Identifying a crystal with a chosen minimum direct gap among crystals that contain germanium

Among 14 crystals that contain germanium, the aim is a minimum direct gap of 4.003 eV (tolerance 0.100 eV). Candidates are calculated one by one using r2SCAN in GPAW.

The table lists the mean nearest-neighbour distance for every candidate, taken from previous calculations.

| candidate | structure | mean nearest-neighbour distance (Å) |
|---|---|---|
| Si3Ge4Sn | Cm | 2.4311 |
| Ge4Sn3Te6Se | Cm | 2.8375 |
| InCuGeSe4 | I-4 | 2.4223 |
| ZnGeO2 | Cmmm | 1.9550 |
| Si5Ge11 | P3m1 | 2.4176 |
| GeSe2 | P3_121 | 2.3822 |
| Li2CdGeS4 | Pmn2_1 | 2.3057 |
| Hf4GeSn3 | P-43m | 2.7048 |
| SiGeO4 | C2 | 1.6774 |
| Si6GeSn | Amm2 | 2.3974 |
| K2GeSnBr6 | Pm | 2.7449 |
| ZrGeO4 | I-4m2 | 1.9246 |
| MgAg2GeSe4 | I-42m | 2.4762 |
| SiGe7 | Amm2 | 2.4328 |

Prior data on crystals that contain germanium link a larger mean nearest-neighbour distance with a smaller minimum direct gap in most cases. This relation directs the search. For GeSe2, the first candidate, the minimum direct gap comes out as 1.555 eV. Too low: the next candidate needs a smaller mean nearest-neighbour distance. ZrGeO4, at 1.9246 Å, yields 3.968 eV. This is the crystal sought, and the search ends after two runs.